# Finding the pressure at which Cr2GaCo (Heusler) reaches a target density

For Cr2GaCo (Heusler), we look for the pressure that gives a density of 8.022 g/cm³ within 0.010 g/cm³. Each run is a calculation with SevenNet-l3i5 in SevenNet 0.13.0. The setup permits calculations at 0, 1.5, 3, 4.5 and 6 GPa, and no other values can be chosen.

The first run, at 6 GPa, gives 8.048 g/cm³. It is known that pressure raises the density. With the present value too high, the search therefore continues with 4.5 GPa, and the result is 7.993 g/cm³. The settings 4.5 GPa and 6 GPa are neighbours, and the target of 8.022 g/cm³ lies between their results, but neither result is within the tolerance. The closer of the two is 6 GPa, with 8.048 g/cm³. A straight line between the two results reaches the target at about 5.3 GPa.